Among 10 crystals that contain arsenic, which one has an effective electron mass of 0.10 mₑ, within 0.02 mₑ? PBE+D3(BJ) calculations in VASP are run for one candidate at a time. Band gap for each candidate, from earlier calculations:

| candidate | structure | band gap (eV) |
|---|---|---|
| CaAsTe3 | R-3 | 0.81 |
| Sb2AsPS6 | Cm | 1.21 |
| As2IBrO2 | P4mm | 0.37 |
| Al2SbAs | P-4m2 | 0.71 |
| AsI3 | R-3 | 1.98 |
| AuAsP2Se7 | C2 | 0.44 |
| TaAsCl8 | P2 | 2.27 |
| Al2SbAs | Pmc2_1 | 0.91 |
| Al4Ga2Sb3As2P | Pm | 0.35 |
| Mg4AsI5 | I4/mmm | 1.05 |

In earlier data on crystals that contain arsenic, candidates whose band gap is larger mostly also have an effective electron mass that is larger. The next pick relies on this.

The search starts with Sb2AsPS6. The result is 0.56 mₑ.

This is too high. The next candidate is Al2SbAs (P-4m2), whose band gap is smaller, at 0.71 eV. It gives 0.14 mₑ.

Too high. Next is a crystal with a smaller band gap, AuAsP2Se7 at 0.44 eV. Result: 0.39 mₑ.

The rule of thumb fails for AuAsP2Se7. Its result lies further from the target. Other things than the band gap matter too. Search continues. With the result too high, the search moves to Al4Ga2Sb3As2P, whose band gap is 0.35 eV, a smaller value. It yields 0.09 mₑ.

This crystal meets the target. Done.